A target volume per atom for Si5GeSnC5 (Pm) and the biaxial strain in the (001) plane that yields it

At which biaxial strain in the (001) plane does the volume per atom of Si5GeSnC5 (Pm) reach 12.212 Å³, within 0.040 Å³? We answer this with calculations using PBEsol in VASP. The calculations can be done only at -2, -1, 0, +1 and +2 %.

We start at 0 %. The result is 12.413 Å³.

So far the result is too high. Since stretching a crystal usually gives it more volume, we move to -2 %. The result is 12.069 Å³.

A straight line through the last two runs reaches the target at about -1.2 %. The nearest available setting is -1 %. It gives 12.237 Å³.

The value lies within the tolerance. We stop after three runs.

Here are all of these runs in one table. The first row is the earliest run.

```
strain (%),volume per atom (Å³)
0,12.413
-2,12.069
-1,12.237
```